**Finding the share of O replaced by S that gives NbBO4 (I4_1/amd) a chosen lattice parameter c**

At what share of O replaced by S does the lattice parameter c of NbBO4 (I4_1/amd) reach 5.57 Å, to within 0.02 Å? We answer this with PBEsol calculations in CP2K 2026.2. Since calculations could be done at 0, 12.5, 87.5 and 100 % only, the question must be answered among these values.

At 0 %, the starting point, the result is 5.50 Å. The first run used a setting at the end of the available range, and its result was too low. Only settings on one side therefore remain, and the next to try is 87.5 %, which gives 6.65 Å.

The target is bracketed by 0 % and 87.5 %, so we run at 12.5 % next and find 5.62 Å. Here the search finds no suitable setting. 5.57 Å falls between the results of 0 % and 12.5 %, two neighbouring settings, and both lie outside the tolerance. The closest result is that of 12.5 %, namely 5.62 Å, and a linear interpolation suggests 7 %.